Goal: find the biaxial strain in the (001) plane at which BaHf2PbO6 (P4/mmm) has a minimum direct gap of 3.436 eV within 0.010 eV, using LDA calculations in GPAW 26.7.0. All crystal structures had been relaxed with PBEsol before these calculations. Sampling is restricted to -4.5, -3, -1.5 and 0 %, with nothing in between.

A first calculation at 0 % returns 3.533 eV.

Starting from an extreme setting gave a value that was too high. That leaves settings on one side only, and -1.5 % comes next, with a result of 3.530 eV.

Moving further in the same direction, a run at -4.5 % yields 3.330 eV.

By a linear estimate, the target lies at about -2.9 %. Running at the nearest setting, -3 %, yields 3.442 eV.

That meets the target of 3.436 eV: -3 %, with 3.442 eV, after four runs.